We look for the strain along [0001] under uniaxial stress at which Ta3AlC2 (P6_3/mmc) has a volume per atom of 13.400 Å³, within 0.005 Å³, and run SevenNet-l3i5 calculations in SevenNet to find it. Runs exist only at the following settings: -2.25, -1.5, -0.75 and 0 %.

At 0 %, the first calculation yields 13.431 Å³. Because the value is too high and stretching a crystal usually gives it more volume, the search chooses -1.5 % next. That run returns 13.370 Å³. A straight line through the last two runs reaches the target at about -0.76 %. The nearest available setting is -0.75 %, which gives 13.401 Å³. The result is close enough to the target, and no further run is needed.